### Finding the biaxial strain in the (010) plane at which WSiGe (Cmcm) has the wanted density

At which biaxial strain in the (010) plane does WSiGe (Cmcm) reach a density of 11.045 g/cm³, within 0.030 g/cm³? We settle this with r2SCAN calculations done in VASP. The calculations can be done at -1, 0, +1 and +2 % and at no other settings.

At +2 %, the starting point, the result is 10.708 g/cm³. Our current value was too low. Physics helps here: stretching a crystal usually lowers its density. That fixes the side of the next setting, +1 %, and the run there gave 10.884 g/cm³. A straight line through the last two runs reaches the target at about +0.1 %. The nearest setting available is 0 %, and it gives 11.062 g/cm³. The value is within the tolerance, and we stopped the search at this point, after three runs in total.